Here's the question. At what pressure does the change in volume per atom of Ba2ZrTiO6 (P4/mmm) reach −2.37 %, within 0.30 %? We answer it with rigid-ion Morse calculations in LAMMPS 22 Jul 2025. Runs are possible at 4, 8, 12 and 16 GPa. That's the full list.

The first run is at 8 GPa, and it gives −4.11 %. We're below the target. Which way to move? One run can't say. So we try 16 GPa, and get −7.41 %. Put a straight line through those two points. The target sits at roughly 3.8 GPa. We run 4 GPa, the nearest setting, and get −2.18 %. That is within the tolerance. We stop here.